Which of 16 single layers has an ionisation energy of 9.773 eV, within 0.090 eV? To find out, the ionisation energy is calculated with HSEsol in VASP, one candidate at a time. Before these calculations, the crystal structures were relaxed with PBE+D3(BJ).

The following table lists the band gap of the candidates, known from earlier calculations.

```
candidate   band gap (eV)
ZrNCl               2.893
WSe2                2.213
SnO2                4.183
MoSe2               2.139
Sb2Te2O             1.394
GaSe                2.881
GaS                 3.286
GaTe                2.169
Cr2SiGeTe6          1.085
ZrSe2               1.006
As2Se3              2.207
In2S3               1.792
HfSeS               1.409
BiSb3Te6            1.091
SnSe2               1.388
SnS2                2.336
```

The search is guided by earlier results for single layers, in which a larger band gap usually came with a higher ionisation energy. The search starts with GaSe, whose ionisation energy turns out to be 6.407 eV. The value falls short, which calls for a larger band gap. Next comes SnO2, with 4.183 eV, and it yields 9.712 eV. SnO2 gives 9.712 eV, close enough to 9.773 eV, and the search is complete after two runs.